To find the biaxial strain in the (001) plane that brings the minimum direct gap of LiC (Immm) to 3.351 eV (within 0.020 eV), I ran a series of PBEsol+D3 calculations with GPAW. Before these calculations, the structures had been relaxed with a different method, PBE. Only the following settings are available for the runs: -2, -1, 0, +1 and +2 %.

A first calculation at 0 % comes out at 3.522 eV. Too high, but a single run doesn't show the trend. A second run at -2 % gives 3.356 eV. That is within the tolerance, so the search stops here.